**Finding a crystal with a given maximum gap near the Fermi level among silicon-doped crystals that contain nitrogen**

Question: which of 13 silicon-doped crystals that contain nitrogen has a maximum gap near the Fermi level of 1.020 eV, within 0.100 eV? The maximum gap near the Fermi level is calculated for one candidate at a time with r2SCAN in the unnamed code. Earlier calculations give the following change in volume per atom for the candidates.

```
candidate,crystal structure,defect,change in volume (%)
InB2N3,Cmc2_1,"Si-doped, cell of 48 atoms",2.13
ScAlN2,Cm,"Si-doped, cell of 36 atoms",-0.53
AlGa5N6,Cm,"Si-doped, cell of 48 atoms",0.00
Ge2N2O,Cmc2_1,"Si-doped, cell of 40 atoms",-0.96
AlN,wurtzite,"Si-doped, cell of 48 atoms",0.16
YN,P6_3/mmc,"Si-doped, cell of 48 atoms",2.52
Al2GaB3N6,P3m1,"Si-doped, cell of 48 atoms",1.99
Al2GaB2N5,R3m,"Si-doped, cell of 40 atoms",-0.83
Al3GaIn2N6,P3m1,"Si-doped, cell of 36 atoms",4.47
SrN6,Fddd,"Si-doped, cell of 42 atoms",2.89
Sc3InN4,C2/m,"Si-doped, cell of 32 atoms",-2.57
Y2ScAlN4,R-3m,"Si-doped, cell of 32 atoms",8.68
AlGa7N8,Cm,"Si-doped, cell of 48 atoms",3.20
```

Among silicon-doped crystals that contain nitrogen, those with a larger change in volume per atom have mostly had a smaller maximum gap near the Fermi level in earlier results. The choice follows this trend. Run 1: Si-doped Al2GaB3N6. Result 1.611 eV. Since the value is above the target, Si-doped AlGa7N8 follows, with its larger change in volume per atom of 3.20 %. It gives 1.053 eV. This crystal is the one sought. Search complete.